# Which of the crystals that contain antimony has the wanted band gap

The goal is a band gap of 0.57 eV, with a tolerance of 0.08 eV, among 11 crystals that contain antimony. We work through them one by one with revPBE+D3(BJ) calculations in GPAW. Just so it's clear, the relaxation of the structures was done earlier, with PBE.

Here's the mean atomic mass of each candidate, known before we start.

```json
[
  {"candidate": "Be3BiSb (Pmm2)", "mean atomic mass (u)": 71.56},
  {"candidate": "AlGa4Sb2AsP2 (Cm)", "mean atomic mass (u)": 68.63},
  {"candidate": "Sn2BiSbO7 (Imma)", "mean atomic mass (u)": 61.83},
  {"candidate": "Al2Sb2AsP3 (Amm2)", "mean atomic mass (u)": 58.17},
  {"candidate": "Sn2Sb2O7 (Fd-3m)", "mean atomic mass (u)": 53.90},
  {"candidate": "Ga4Sb3P (P-43m)", "mean atomic mass (u)": 84.39},
  {"candidate": "AlGa4Sb2P3 (Cm)", "mean atomic mass (u)": 64.23},
  {"candidate": "InSb (zinc blende)", "mean atomic mass (u)": 118.29},
  {"candidate": "Ba2AgSb (Heusler)", "mean atomic mass (u)": 126.07},
  {"candidate": "Ga2In2Sb2AsP (P1)", "mean atomic mass (u)": 89.81},
  {"candidate": "Ga5SbP4 (Imm2)", "mean atomic mass (u)": 59.43}
]
```

Among crystals that contain antimony, a higher mean atomic mass has mostly gone with a smaller band gap in earlier results, so we can use the mean atomic mass as a guide.

For the first run we take Ga4Sb3P and get 0.00 eV. The value is below the target, so we move to AlGa4Sb2AsP2, with its lower mean atomic mass of 68.63 u. It gives 0.43 eV. The linear estimate says a mean atomic mass of about 63.50 u. The best match left is AlGa4Sb2P3, with 64.23 u, and it comes out at 0.59 eV. This is close enough to the target of 0.57 eV, so the search can stop with this crystal.